In this example we search 8 crystals of space group R-3m for one with a density of states near the Fermi level of 0.29 states/eV per atom, within 0.03 states/eV per atom. Each candidate's density of states near the Fermi level is calculated in turn with OFR2 in VASP. Note for beginners: the structures were not relaxed with the same method. That step was done beforehand with r2SCAN.

Before we start, here is the mean atomic mass of each candidate, which is known in advance.

| candidate | mean atomic mass (u) |
|---|---|
| NbB2 | 38.2 |
| Nb2Co3Mo | 76.4 |
| CuPd | 85.0 |
| InAgSe2 | 95.2 |
| PdPt | 150.8 |
| Ti5Al2C3 | 32.9 |
| AgPd | 107.1 |
| AuPd | 151.7 |

Among crystals of space group R-3m, a higher mean atomic mass has mostly gone with a higher density of states near the Fermi level in earlier results, and this helps us decide what to try next.

The search starts with AgPd, for which we obtain 0.48 states/eV per atom.

We are above the target, so we go to InAgSe2, whose mean atomic mass is lower at 95.2 u. This gives 0.29 states/eV per atom.

The result is near enough to 0.29 states/eV per atom, and this crystal is the one we wanted.